The aim was to find the share of S replaced by Se for which the Young's modulus of BaS (rock salt) equals 63.4 GPa to within 0.4 GPa. To this end, PBEsol calculations were run with VASP. Runs are available at 0, 25, 50, 75 and 100 % only.

At 75 %, a value of 59.5 GPa was obtained in the first run. With the value below the target and only one run available, a second point was required. At 25 %, 63.5 GPa was obtained. The tolerance is met, and the search is concluded with two runs in total.